Target: an exciton binding energy of 1.146 eV, within 0.030 eV. Candidates: 14 crystals of four elements. Method: HSE06+BSE in VASP, one candidate per run. Before these calculations, all structures had been relaxed with HSE06. The table lists the refractive index at 589 nm with excitons for each candidate, taken from earlier calculations.

```
candidate   structure  refractive index at 589 nm, with excitons
LiNb2AgO6          R3                                        2.4
Zr2TiSnO8        C222                                        2.1
Ca3NbVO8           Cm                                        2.0
Sr2NbAlO6      P4/mmm                                        2.2
Ba2Al3InO8         P3                                        1.8
LiAgB2O4          I-4                                        1.8
Ba2YTaO6         C2/m                                        2.1
ScInB2O6          R-3                                        1.9
Ba2TaAlO6       Fm-3m                                        2.1
BaSrZr2O6        Imm2                                        2.2
Li6PBrO5        F-43m                                        1.8
Ba3Zr2TiO9      P-3m1                                        2.3
HfTiZn2O6          R3                                        2.2
Ba3Zr2PbO9      P-3m1                                        2.3
```

Earlier results for crystals of four elements show that a higher refractive index at 589 nm with excitons mostly goes with a smaller exciton binding energy. This guides the choice.

First calculated is BaSrZr2O6: 0.513 eV. Too low, so the search moves to a lower refractive index at 589 nm with excitons and takes ScInB2O6 (1.9), which yields 1.243 eV. This is too high, so the next candidate has a higher refractive index at 589 nm with excitons: Ca3NbVO8, at 2.0. It gives 2.039 eV. Against the rule of thumb, Ca3NbVO8 lands further from the target. The refractive index at 589 nm with excitons alone does not decide the outcome, and the search continues. Since the result lies above the target, Zr2TiSnO8 comes next, with a higher refractive index at 589 nm with excitons of 2.1. Its value is 1.163 eV. This crystal fits the target, and no further candidates are needed.